This search determines the strain along [110] under uniaxial stress that brings the volume per atom of AlCo (CsCl type) to 11.664 Å³ (tolerance 0.006 Å³). Each run is a SevenNet-l3i5 calculation in SevenNet. Runs are available only at 0, +0.75, +1.5 and +2.25 %.

The first run, at 0 %, gives 11.629 Å³. The result so far is too low. Since stretching a crystal usually gives it more volume, the next run uses +0.75 %, which gives 11.667 Å³. This meets the target of 11.664 Å³ within the allowed deviation. No further runs are needed. Interpolation gives about +0.691 % as the setting for exactly 11.664 Å³.